For InAg (P-3m1), we want a mean nearest-neighbour distance of 2.946 Å (within 0.001 Å) and ask which biaxial strain in the (0001) plane gives it. Calculations with PET-OMat-S in UPET were used to find out. The calculations could be done at 0, +1, +2 and +3 % only.

The first run, at +2 %, gives 2.963 Å. This is too high, and one run cannot tell us which way to go, so we tried +1 % next. It gives 2.970 Å. We went in the wrong direction there. Switching to the other side, at +3 %, gives 2.946 Å. This is close enough to 2.946 Å, and we are done after three runs.